## Screening crystals of two elements for a desired volume per atom

The question considered here is which of 9 crystals of two elements reaches a volume per atom of 23.56 Å³ to within 0.50 Å³. Calculations in the unnamed plane-wave code with PBE address it, candidate by candidate.

The table below gives the mean atomic mass of the candidates, known before the search begins.

<table>
<tr><th>candidate</th><th>mean atomic mass (u)</th></tr>
<tr><td>TiS2 (Fd-3m)</td><td>37</td></tr>
<tr><td>GaC (wurtzite)</td><td>41</td></tr>
<tr><td>FeNi2 (fluorite)</td><td>58</td></tr>
<tr><td>TaSi2 (P4/mmm)</td><td>79</td></tr>
<tr><td>AlO2 (P6/mmm)</td><td>20</td></tr>
<tr><td>Mg2H3 (R-3c)</td><td>10</td></tr>
<tr><td>Cd3Se2 (P-3m1)</td><td>99</td></tr>
<tr><td>PtIr2 (fluorite)</td><td>193</td></tr>
<tr><td>GaAs3 (P6_3/mmc)</td><td>74</td></tr>
</table>

For crystals of two elements, previous results suggest that the mean atomic mass and the volume per atom tend to rise together: those with a higher mean atomic mass mostly have a larger volume per atom. This serves as a guide in the present search.

1. The first candidate is Mg2H3, with a volume per atom of 10.46 Å³.
2. To raise the result, a candidate with a higher mean atomic mass is selected, namely Cd3Se2 (99 u). It yields 26.91 Å³.
3. Drawing a straight line through the two most recent results, the target corresponds to a mean atomic mass of roughly 81 u. Among the candidates left, TaSi2, with 79 u, lies closest, and its calculation gives 18.32 Å³.

After three runs, the search ends without a match. The results so far, read together with the rule that guided the search, place the wanted crystal at a mean atomic mass between 79 u and 99 u. However, none of the remaining candidates falls within this interval. The closest result was that of Cd3Se2, at 26.91 Å³, against a target of 23.56 Å³.